Finding the share of Ga replaced by Sn that gives GaSb (zinc blende) a chosen lattice parameter a

Calculations with PET-OMAD-S in UPET 0.3.1 are used to answer one question: at which share of Ga replaced by Sn does GaSb (zinc blende) reach a lattice parameter a of 6.176 Å, within 0.007 Å? Runs can only be made at 0, 6.25, 12.5 and 25 %.

At 6.25 %, the starting point, the value comes out as 6.139 Å.

That is too low. One run does not show which way to go, so a second run follows at 0 %. It gives 6.110 Å.

From the last two points, a straight line predicts the target at roughly 14.2 %. At 12.5 %, the nearest available setting, we get 6.173 Å.

This is within the tolerance of the target, so the search ends after three runs.